# Search among crystals of space group Pbca for a wanted minimum optical phonon frequency

This search went through 8 crystals of space group Pbca to find one with a minimum optical phonon frequency of 49.13 cm⁻¹, within 3.00 cm⁻¹, with the minimum optical phonon frequency obtained for each candidate in turn from PBEsol calculations in the unnamed code. Before the search began, we collected the mean nearest-neighbour distance of each candidate from earlier calculations, as shown in the table.

| candidate | mean nearest-neighbour distance (Å) |
|---|---|
| ZnAs | 2.444 |
| TiO2 | 1.875 |
| GeO2 | 1.875 |
| SnO2 | 2.053 |
| ZrO2 | 2.051 |
| SiO2 | 1.759 |
| ZnSb | 2.637 |
| In2O3 | 2.128 |

The choice of the next candidate followed earlier results for crystals of space group Pbca, in which a larger mean nearest-neighbour distance was mostly accompanied by a lower minimum optical phonon frequency. The search began with ZrO2. Its minimum optical phonon frequency was calculated as 96.14 cm⁻¹. The result was above the target, and we moved to a larger mean nearest-neighbour distance with ZnAs (2.444 Å), which gave 50.51 cm⁻¹. This was the crystal we had been looking for, and the search ended there.